**Finding the share of Ba replaced by Sr that gives BaS (rock salt) the wanted volume per atom**

I am looking for the share of Ba replaced by Sr at which the volume per atom of BaS (rock salt) comes to 31.747 Å³ (within 0.300 Å³), using PBEsol in VASP. I have set up calculations at 0, 25, 75 and 100 % only. Settings between these values are not possible.

I started at 75 %, which gives 28.103 Å³. That is too low, but from one run I cannot yet say which way the setting should change. A second run at 100 % gives 26.701 Å³. A straight line through the last two runs reaches the target at about 10 %. The nearest available setting is 0 %, which gives 31.726 Å³. This is within the tolerance, so I stopped the search after three runs.